Among 13 crystals that contain gallium, one is sought whose mean nearest-neighbour distance equals 2.28 Å, to within 0.04 Å. Candidates are calculated one after another with r2SCAN, using VASP. The following table lists the candidates together with their mean atomic mass, which is already known.

| candidate | mean atomic mass (u) |
|---|---|
| Ga6SbAsP4 (C222) | 61.6 |
| AlGa4As3N2 (R3m) | 55.9 |
| SrGaSn (P6_3/mmc) | 92.0 |
| Ga2SnTe (I-42d) | 96.4 |
| Al3Ga5C6 (Pm) | 35.8 |
| AlGa4As5 (I-4) | 68.0 |
| Y2Ga3N5 (I4/mmm) | 45.7 |
| AlGa3As3N (Pmm2) | 59.4 |
| VGaNi2 (Heusler) | 59.5 |
| Ga2AsN (R3m) | 57.1 |
| Al4GaAs5 (Cm) | 55.2 |
| GaN (wurtzite) | 41.9 |
| BaGa3Sn2 (P-3m1) | 97.3 |

Among crystals that contain gallium, previous calculations indicate that a higher mean atomic mass generally accompanies a larger mean nearest-neighbour distance. The search is directed accordingly.

The initial candidate, AlGa4As3N2, gives a value of 2.17 Å. The value lies below the target. The next candidate is therefore Ga6SbAsP4, with a higher mean atomic mass of 61.6 u, and its calculation yields 2.40 Å. Joining the last two results by a straight line indicates a mean atomic mass of roughly 58.6 u for the target. The nearest remaining candidate is AlGa3As3N (59.4 u), which gives 2.28 Å. Accordingly, this is the crystal sought, and no further candidates need to be examined.